The aim was to find the biaxial strain in the (100) plane at which Co3NiCu4 (C2) has a strain normal to the plane of -0.232 %, to within 0.060 %, using EAM calculations in LAMMPS 22 Jul 2025. Calculations are available only at -1, -0.5, +0.5 and +1 %, so the answer is limited to these settings.

The first run, at +1 %, gives -0.513 %. So far the result is too low. Because a crystal that is stretched in a plane usually gets thinner across it, the search continued with -0.5 % and obtained 0.284 %. A linear estimate from the last two runs points to about +0.47 %. We used +0.5 %, as near to this as possible, and found -0.258 %. This is within the tolerance, which ends the search after three runs.